At which pressure does NiAs (NiAs type) reach a lattice parameter a of 3.57 Å, within 0.01 Å? Runs with PBEsol in VASP 6.6.1 answer this. Runs are possible only at 0, 2, 4 and 8 GPa.

The first calculation, at 0 GPa, returns 3.60 Å. Current result: too high. Because pressure usually shortens the lattice parameters, 4 GPa is the setting to try next. The run gives 3.57 Å. The target is met within tolerance after two runs. No further runs.